This search looks for the biaxial strain in the (010) plane at which Zr5Hf2N7 (C2/m) has a mean nearest-neighbour distance of 2.2284 Å, within 0.0030 Å. Each run uses PBE in SIESTA 5.4.2. Runs are available only at -2.4, -1.2, 0, +1.2 and +2.4 %.

Run one is at 0 % and gives 2.2728 Å. The last result was too high. The next setting was chosen on the side indicated by a known effect. That effect is that stretching a crystal usually moves its atoms apart. With -1.2 %, the value is 2.2526 Å. From a straight line through the last two runs, the target lies at about -2.6 %. At -2.4 %, the nearest setting, the result is 2.2283 Å. The search finished after three runs. The last result is within the tolerance.